# Worked example: a target formation energy among crystals that contain zinc

Task: search 12 crystals that contain zinc for a formation energy of −0.6199 eV/atom within 0.0300 eV/atom, running PET-OMAD-S in UPET for one candidate at a time.

From earlier calculations, the candidates have the following values of mean nearest-neighbour distance.

| candidate | structure | mean nearest-neighbour distance (Å) |
|---|---|---|
| ZnCd2SeS2 | P3m1 | 2.44 |
| ZnAlPS | R3m | 2.32 |
| ZnCd3SeS3 | Cm | 2.44 |
| Zn4SiPb3As8 | C2 | 2.45 |
| MgZn3Hg2Te6 | Cm | 2.69 |
| Zn3PbTeSe2S | Pm | 2.48 |
| TiZnSb2 | R3m | 2.64 |
| Sc2Zn2P2C | P-6m2 | 2.23 |
| Mg2Zn3Hg3S8 | P3m1 | 2.40 |
| ZnHgTeSe | R3m | 2.59 |
| Ca3Zn4Sb4 | Immm | 2.84 |
| ZnAl4Pd | I422 | 2.60 |

Guide: in earlier results for crystals that contain zinc, the formation energy is mostly higher where the mean nearest-neighbour distance is larger.

The first candidate is Zn3PbTeSe2S, with a formation energy of −0.4769 eV/atom. To bring the value down, we choose a smaller mean nearest-neighbour distance. Mg2Zn3Hg3S8 has 2.40 Å and gives −0.7090 eV/atom. To bring the value up, we choose a larger mean nearest-neighbour distance. Zn4SiPb3As8 has 2.45 Å and gives −0.0012 eV/atom. The result is above the target, so we move to a smaller mean nearest-neighbour distance and take ZnCd2SeS2, at 2.44 Å. Result: −0.6314 eV/atom. This is the one looked for. It agrees with −0.6199 eV/atom within the tolerance.